## Worked example: a target formation energy among crystals of four elements

Exercise: which of 16 crystals of four elements has a formation energy of -2.290 eV/atom, within 0.090 eV/atom? The formation energy is calculated with MACE-MPA-0+D3(BJ) in MACE 0.3.16, one candidate at a time.

Below, mean nearest-neighbour distance for each candidate, taken from earlier calculations.

| candidate | structure | mean nearest-neighbour distance (Å) |
|---|---|---|
| MgZn3CdSe5 | R3m | 2.4899 |
| CuBiTeCl2 | Cmcm | 2.7506 |
| ScZnInO4 | R3m | 2.0427 |
| Ca2SiGeN4 | I-4 | 1.9366 |
| AlGaIn8Sb10 | Cm | 2.7541 |
| HfSi2GeO8 | P-1 | 1.8129 |
| LaIn2SbO6 | P-3m1 | 2.1830 |
| Sr2SnPbO6 | Fm-3m | 2.2327 |
| Mg3Zn3Se5O | R32 | 2.3199 |
| Al2CdSiO6 | P-3m1 | 1.8444 |
| ScGa2InO6 | Cm | 1.9501 |
| MgZnCd2O4 | P3m1 | 2.0510 |
| SnPbAsP | R3m | 2.5896 |
| Sb4Te4SeS | P2/m | 2.9524 |
| Li2HgSiTe4 | I-42m | 2.6033 |
| SiGe2SnO8 | Pmmm | 1.8674 |

For crystals of four elements, earlier results show that those with a larger mean nearest-neighbour distance mostly have a higher formation energy, so the choice follows mean nearest-neighbour distance.

Candidate 1 is HfSi2GeO8, which gives -2.784 eV/atom. Since the value is too low, ScZnInO4 follows, its mean nearest-neighbour distance being larger at 2.0427 Å. It yields -2.377 eV/atom. Its value matches -2.290 eV/atom within the tolerance, so this is the crystal looked for.